# Finding the right biaxial strain in the (110) plane for a target Fermi velocity of Ni3Si (Cu3Au type)

We want to find the biaxial strain in the (110) plane at which Ni3Si (Cu3Au type) has a Fermi velocity of 1.602 ×10⁵ m/s, to within 0.002 ×10⁵ m/s. The calculations use MS-PBEl in VASP 6.6.1. In this set of calculations, runs are possible at -2, -1, 0, +1 and +2 % and nowhere in between.

Our first calculation is at 0 %, and it gives 1.621 ×10⁵ m/s.

The value is too high, and one run alone does not show the direction, so we add a run at -2 %. Result: 1.684 ×10⁵ m/s.

From a linear estimate, the target should lie near +0.6 %. The closest setting available is +1 %, giving 1.606 ×10⁵ m/s.

That step went the right way but not far enough, so we go further, to +2 %. It gives 1.602 ×10⁵ m/s.

That is within the tolerance, so the search ends here after four runs.

The following table gathers the runs discussed above and keeps the order in which they were run.

\begin{tabular}{lr}
\hline
strain (\%) & mean Fermi velocity (×10⁵ m/s) \\
\hline
0 & 1.621 \\
-2 & 1.684 \\
1 & 1.606 \\
2 & 1.602 \\
\hline
\end{tabular}